The question is which of 9 crystals that contain tantalum has a volume per atom of 19.5 Å³, to within 0.5 Å³. Candidates are calculated one after the other with r2SCAN+rVV10 in the unnamed code.

For each candidate the mean atomic mass is known in advance, as listed below.

| candidate | mean atomic mass (u) |
|---|---|
| TaAlFe2 (Heusler) | 80 |
| Mg2TaAlO6 (Fm-3m) | 35 |
| TaSnSe4 (P-3m1) | 103 |
| Ta2NiP3F3 (Cm) | 63 |
| TaVO5 (P2_1/m) | 45 |
| TaC (zinc blende) | 96 |
| Sr3Ta2NbO9 (P-3m1) | 57 |
| TaNbPdSe6 (Cm) | 95 |
| TaMoTe4 (P2/m) | 131 |

The choice among candidates rests on a trend seen earlier for crystals that contain tantalum. There, a larger volume per atom mostly accompanies a higher mean atomic mass. First, TaSnSe4 is examined. Its volume per atom is 24.2 Å³. Since the result is too high, a candidate with a lower mean atomic mass is chosen. TaAlFe2 has a mean atomic mass of 80 u and gives 12.5 Å³. A linear estimate based on the two most recent results suggests a mean atomic mass of about 94 u. The nearest remaining crystal is TaNbPdSe6, whose mean atomic mass is 95 u. It gives 22.2 Å³. The search ends without a match. The results so far and the rule that guided the search put the mean atomic mass of the wanted crystal between 80 u and 95 u. None of the untried candidates falls in that range. The closest result was that of TaNbPdSe6, at 22.2 Å³.